Adjusting strain along [0001] under uniaxial stress to reach a target density for GaBSbP (P3m1)

Calculations with PBE in GPAW are used to find the strain along [0001] under uniaxial stress that gives GaBSbP (P3m1) a density of 5.01 g/cm³, with a tolerance of 0.01 g/cm³. Runs are available at -4.5, -3, -1.5 and 0 % and at no intermediate or further settings.

A first run at 0 % results in 4.90 g/cm³. The result so far is too low. Since stretching a crystal usually lowers its density, the next run used -1.5 %, which gave 4.96 g/cm³. A linear estimate from the last two results gives about -2.8 %. The closest setting that can be used is -3 %, and it gives 5.01 g/cm³. Since this is close enough to 5.01 g/cm³, the search is complete.